Target density within a group of crystals of space group P4/nmm

This entry searches 13 crystals of space group P4/nmm for one with a density of 2.09 g/cm³, within 0.20 g/cm³. Candidates are calculated one by one with WC in SIESTA. Known mean atomic mass for each candidate:

| candidate | mean atomic mass (u) |
|---|---|
| LiBeP | 16 |
| ZrSO | 46 |
| NaAuSe | 100 |
| MgAlSi | 26 |
| LaFeAsO | 71 |
| CsRbSCl6 | 51 |
| NaAlSi | 26 |
| LaCuSO | 63 |
| YN | 51 |
| Ta2CN | 97 |
| BaCuSeF | 75 |
| LaClO | 63 |
| TiCd | 80 |

Among crystals of space group P4/nmm, those with a higher mean atomic mass mostly have a higher density. The search uses this.

Run 1 is NaAuSe. Its density comes out as 7.85 g/cm³. That is too high. So the next candidate has a lower mean atomic mass: CsRbSCl6, with 51 u. It gives 3.10 g/cm³. Linear estimate: a mean atomic mass of about 41 u. Nearest remaining candidate: ZrSO, with 46 u. Result: 5.69 g/cm³. The result for ZrSO moved away from the target, against the rule of thumb. So the mean atomic mass is not all that counts. The search goes on. With the value too high, a lower mean atomic mass is sought, and LiBeP (16 u) is selected. It returns 2.01 g/cm³. That matches 2.09 g/cm³. Search done after four runs.